The question addressed is at which strain along [100] under uniaxial stress the mean nearest-neighbour distance of Ta2MoC3 (I4/mmm) reaches 2.1934 Å, within 0.0004 Å. This is answered by PBE calculations in VASP 6.6.1. Only the settings -3, -2, -1 and 0 % are available for the runs.

A first run was made at -2 %, giving 2.1878 Å. The result so far is too low. Given that stretching a crystal usually moves its atoms apart, the appropriate next setting is -1 %, and the value obtained with it is 2.1907 Å. A linear estimate from the last two runs places the target near -0.1 %. The closest available setting is 0 %, where 2.1936 Å was obtained. The value is accepted, since it falls within the tolerance of the target. The search ends after three runs.